The question is at which biaxial strain in the (001) plane the in-plane stress of MnCo2Si (Heusler) reaches 2.843 GPa, within 0.500 GPa. Calculations with PET-OMat-S in UPET 0.3.1 provide the answer. Calculations are available only at -2.4, -1.2, +1.2 and +2.4 %, so the search is confined to these settings.

The value obtained at -1.2 %, the starting point, is -2.694 GPa.

Because more stretching needs more tensile stress, a result that is too low points to the side of the range where +1.2 % lies, and the run at that setting gave 2.944 GPa.

That result falls within the tolerance, which brought the search to an end.